The task is to find which of 8 films that contain chlorine has an electron affinity of 5.5 eV, within 0.1 eV. The electron affinity is calculated for one candidate at a time, with r2SCAN in VASP.

The band gap of every candidate is known from earlier calculations. It is listed below.

| candidate | crystal structure | film | band gap (eV) |
|---|---|---|---|
| Cs2SnCl6(110) | Fm-3m | 7.3 Å | 3.49 |
| Li2HCl(11-20) | R-3m | 15.0 Å | 4.32 |
| CsClO4(001) | F-43m | 4.0 Å | 6.40 |
| Na3BrCl2(110) | I4/mmm | 8.6 Å | 5.56 |
| CsAgCl2(001) | Cmcm | 11.1 Å | 3.27 |
| Rb2CuBr2Cl2(001) | Cmce | 10.7 Å | 0.83 |
| Mg2PCl(11-20) | P-6m2 | 13.4 Å | 1.97 |
| Na2AgCl3(001) | – | 8 Å, Na at the surface | 2.55 |

The candidates are films that contain chlorine. For such films that contain chlorine, earlier results link a larger band gap with a smaller electron affinity in most cases. The choice relies on this link.

The first candidate is Mg2PCl(11-20). Its electron affinity comes out at 3.1 eV.

The result is too low. Next comes Rb2CuBr2Cl2(001), with a smaller band gap of 0.83 eV. Its value is 5.5 eV.

That is the crystal looked for. No further candidates are needed.